# Films with (100) faces with a given ionisation energy

Target: an ionisation energy of 4.771 eV (within 0.100 eV) among 15 films with (100) faces. Candidates are calculated one at a time with PBE using CP2K 2026.2. The crystal structures were relaxed beforehand with PBEsol.

For each candidate, the band gap is known from earlier calculations:

```
candidate         crystal structure             film  band gap (eV)
In5P3N2(100)                   Imm2            5.8 Å          0.663
In3SbP2(100)                  I-4m2            4.3 Å          1.072
ScBS3(100)                    I-4m2            6.8 Å          0.220
BaSrTiO4(100)                  I4mm            5.9 Å          1.800
Rb2CdCl4(100)                I4/mmm            5.2 Å          3.662
VSbTe4(100)                  Pmn2_1            3.6 Å          0.608
CaLi2GeO4(100)                I-42m            5.1 Å          3.447
SiGeSn(100)                    Ima2  4.1 Å, H-capped          1.852
AlInO3(100)                    C2/m           18.9 Å          2.563
Ga3In2As5(100)                   C2            9.2 Å          0.702
Sn4PbSe5(100)                I4/mmm            8.5 Å          0.694
Sn2Pb3Te4Se(100)               I4mm            4.5 Å          0.975
TaBO4(100)                 I4_1/amd            9.3 Å          3.044
LiGeBO4(100)                    I-4            4.5 Å          2.161
SiGeN2O(100)                   P2_1           19.2 Å          3.101
```

Among films with (100) faces, a larger band gap has mostly gone with a higher ionisation energy in earlier results. The choice of the next candidate relies on this, within films with (100) faces only.

A first calculation for SiGeN2O(100) yields 6.948 eV.

Above target, so a smaller band gap is needed. Sn2Pb3Te4Se(100), at 0.975 eV, gives 4.617 eV.

The last two results, joined by a straight line, point to a band gap of about 1.115 eV. Of the remaining crystals, In3SbP2(100) (1.072 eV) is nearest, with 4.772 eV.

With this result the crystal meets the target of 4.771 eV, after three runs in all.